### The maximum zone-centre phonon frequency without LO shift of NbWTe4 (single layer) as a function of the biaxial strain in its plane

For NbWTe4 (single layer), the maximum zone-centre phonon frequency without LO shift depends on the biaxial strain in its plane. The aim is a maximum zone-centre phonon frequency without LO shift of 249.9 cm⁻¹, within 1.0 cm⁻¹. We calculate it with PBE in the unnamed code. Calculations are available only at the following settings: -1.5, 0, +1.5 and +3 %.

The search starts at 0 %, which gives 259.9 cm⁻¹. The value is above the target. The direction to move is not yet known, so we try -1.5 %. The result is 266.3 cm⁻¹. A straight line through the last two runs reaches the target at about +2.3 %. The nearest available setting is +3 %. It gives 239.4 cm⁻¹. A straight line through the two latest results suggests about +1.2 %. Since +1.5 % is the nearest setting, we run there. It gives 250.1 cm⁻¹. This lies within the tolerance of the target, so the search ends.